For TaC (rock salt), we search for the strain along [001] under uniaxial stress that gives a density of 14.32 g/cm³ within 0.02 g/cm³. The calculations use r2SCAN in the unnamed plane-wave code. The available settings are 0, +1.2, +2.4 and +3.6 %, and no others.

The first run, at 0 %, gives 14.42 g/cm³.

The value so far is too high. Since stretching a crystal usually lowers its density, the next run moves to +2.4 %, which gives 14.20 g/cm³.

The last two runs, joined by a straight line, point to about +1.1 %. At +1.2 %, the nearest available setting, the result is 14.31 g/cm³.

This lies within the tolerance of the target, so the search ends.